The task here is to find the share of Sc replaced by Al at which the volume per atom of YSc2N3 (Pmmm) comes to 12.337 Å³, within 0.090 Å³. We answer it by calculation with PET-OMat-S in UPET 0.3.1. Only a discrete set of settings can be examined here, namely 0, 25, 50, 75 and 100 %.

We begin at 0 % and obtain 12.649 Å³.

A value that is too high at the very edge of the range leaves only one side to search. Of the settings on that side, 50 % comes next. It gives 11.773 Å³.

A linear estimate from the last two runs places the target near 18 %. We take the nearest available setting, 25 %, and obtain 12.278 Å³.

This is close enough to the target, and no further run is needed.